# MoS2 (P6_3/mmc): biaxial strain in the (0001) plane required for a given band gap

For MoS2 (P6_3/mmc), which biaxial strain in the (0001) plane gives a band gap of 1.271 eV within 0.010 eV? Calculations with G0W0@PBE in ABINIT decide. Structures: relaxed with PBE+D3(BJ) before these calculations. Runs can be made only at -3, -1.5, 0, +1.5 and +3 %.

Run 1 (+1.5 %): 1.200 eV.

Below the target, with no direction known from a single run. Run 2, at -1.5 %: 1.264 eV. This is close enough to the target, and the search ends here after two runs.